# The strain along [111] under uniaxial stress at which Si3SnC4 (P-43m) reaches a target mean nearest-neighbour distance

We look for the strain along [111] under uniaxial stress at which the mean nearest-neighbour distance of Si3SnC4 (P-43m) reaches 1.9345 Å within 0.0006 Å, and answer this with PBEsol calculations in GPAW. The available settings are -1, -0.5, 0, +0.5 and +1 %, and no others.

A first calculation at 0 % gives 1.9405 Å.

The current result is too high. It is known that stretching a crystal usually moves its atoms apart. The search accordingly steps to -0.5 %, where the value becomes 1.9348 Å. This lies within the tolerance of the target, so the search ends.